We want to find, among 13 crystals of space group Pmm2 that contain platinum, one with a Fermi velocity of 2.7 ×10⁵ m/s give or take 0.1 ×10⁵ m/s. Each candidate is calculated in turn using VASP with PBEsol. Each candidate's volume per atom is known from previous calculations and is listed below.

```
candidate  volume per atom (Å³)
PdPtTeSe                  23.77
Fe2NiPt                   12.14
NiPtW2                    14.13
Ni2PdPt                   12.73
CuPtMo2                   14.22
FeNi2Pt                   11.98
AgPtMo2                   15.24
PtRuW2                    14.78
MnFePdPt                  13.74
NiPtSiGe                  13.68
PtRhMo2                   14.64
NiCu2Pt                   12.14
PtRh2Mo                   14.23
```

In earlier results for crystals of space group Pmm2 that contain platinum, the Fermi velocity was mostly higher where the volume per atom was larger. We use that to pick the next candidate.

For PdPtTeSe, the first candidate, we get 3.9 ×10⁵ m/s. That is too high, so we move to a crystal with a smaller volume per atom: PtRuW2, at 14.78 Å³. It gives 4.3 ×10⁵ m/s. The rule of thumb did not hold for PtRuW2, whose result moved away from the target. So volume per atom alone does not decide it. We need to come down, so we try FeNi2Pt, whose volume per atom of 11.98 Å³ is smaller. The calculation gives 2.7 ×10⁵ m/s. That matches 2.7 ×10⁵ m/s within the tolerance, so this crystal is the one, found after three runs.